The task is to find, among 9 crystals of space group P-3m1 that contain phosphorus, a crystal with a formation energy of -0.5637 eV/atom, to within 0.0300 eV/atom, calculating one candidate at a time with PBE in CP2K.

Each candidate's mean nearest-neighbour distance is already known from earlier calculations, and the table below lists them:

```json
[
  {"candidate": "BaSrPt2P2", "mean nearest-neighbour distance (Å)": 2.728},
  {"candidate": "BaSrPt2AsP", "mean nearest-neighbour distance (Å)": 2.769},
  {"candidate": "SnP", "mean nearest-neighbour distance (Å)": 2.448},
  {"candidate": "Mo4BP2C", "mean nearest-neighbour distance (Å)": 2.270},
  {"candidate": "Hf2PC", "mean nearest-neighbour distance (Å)": 2.403},
  {"candidate": "CoNiP2", "mean nearest-neighbour distance (Å)": 2.304},
  {"candidate": "Mg3P2", "mean nearest-neighbour distance (Å)": 2.620},
  {"candidate": "GaMo4P2C", "mean nearest-neighbour distance (Å)": 2.344},
  {"candidate": "AlMo4P2C", "mean nearest-neighbour distance (Å)": 2.352}
]
```

For crystals of space group P-3m1 that contain phosphorus, earlier results show that the mean nearest-neighbour distance and the formation energy mostly move in opposite directions, with a larger mean nearest-neighbour distance going along with a lower formation energy, and that guides the search.

We start with AlMo4P2C, and its formation energy comes out as -0.2610 eV/atom. The value lies above the target. A crystal with a larger mean nearest-neighbour distance should help, so SnP (2.448 Å) is next, giving 0.0109 eV/atom. The rule of thumb let us down with SnP, whose result moved away from the target. The mean nearest-neighbour distance is only part of the picture, and we continue. We're above the target, so we pick BaSrPt2P2, whose mean nearest-neighbour distance of 2.728 Å is larger. That gives -1.0630 eV/atom. Following a straight line through the last two results lands at a mean nearest-neighbour distance near 2.598 Å. Mg3P2, at 2.620 Å, is the nearest remaining match, and it gives -0.5805 eV/atom. So the search stops here, since this crystal is the one we were after, found after four runs.